The search concerned Hf4TiC2N3 (R3m): at which strain along [0001] under uniaxial stress would its volume per atom be 11.479 Å³, within 0.010 Å³? It was carried out with r2SCAN in the unnamed plane-wave code. Calculations could be performed at -1.5, -0.75, 0, +0.75 and +1.5 %, and at these settings alone.

The first run, at 0 %, gave 11.576 Å³. Because stretching a crystal usually gives it more volume, and the value up to this point was too high, -0.75 % was taken as the next setting. It yielded 11.525 Å³. By a linear estimate through the last two points, the target lay at about -1.43 %. At -1.5 %, the nearest setting that could be used, the result was 11.476 Å³. It fell within the tolerance, so the search stopped at this point.